## Which of the films that contain nitrogen has the wanted band gap

We search 11 films that contain nitrogen for one with a band gap of 0.49 eV, within 0.10 eV. Each candidate is calculated separately with PBE in VASP.

The table lists the mean nearest-neighbour distance of each candidate from earlier calculations.

```
candidate          crystal structure                     film  mean nearest-neighbour distance (Å)
HfN(10-10)                 NiAs type                   10.9 Å                               2.2275
Si2GeN4(100)                  P2_1/m                   13.5 Å                               1.7399
AlGaInN3(100)                      –  10 Å, Ga at the surface                               1.9469
MgZrN2(11-20)                   R-3m                    4.8 Å                               2.1690
MgSiN2(100)                   Pna2_1                   10.6 Å                               1.7889
AlN(10-10)                         –  14 Å, Al at the surface                               1.8597
ZrSiN2O(010)                      Cc                   11.5 Å                               1.7278
Al2GaP2N(100)                  I-4m2                    3.7 Å                               2.0759
GaAlN2(100)                   Pmn2_1                    9.5 Å                               1.8712
Ti4CN(100)                      Cmmm                   10.6 Å                               2.0753
ScAl2Ga3N6(10-10)               P31m                    4.9 Å                               1.8659
```

Among films that contain nitrogen, mean nearest-neighbour distance and band gap mostly move in opposite directions: a larger mean nearest-neighbour distance tends to mean a smaller band gap. This guides our choice. First candidate: ScAl2Ga3N6(10-10), with 1.65 eV. Too high. Next is Ti4CN(100), whose mean nearest-neighbour distance is larger, at 2.0753 Å. The result is 0.00 eV. That falls short. A smaller mean nearest-neighbour distance should help, so we take AlGaInN3(100) with 1.9469 Å. It yields 1.03 eV. Across three runs, the search did not reach its goal. The data and the guiding rule place the wanted mean nearest-neighbour distance between 1.9469 Å and 2.0753 Å. There is no untried candidate in that interval. The nearest value was 0.00 eV, for Ti4CN(100).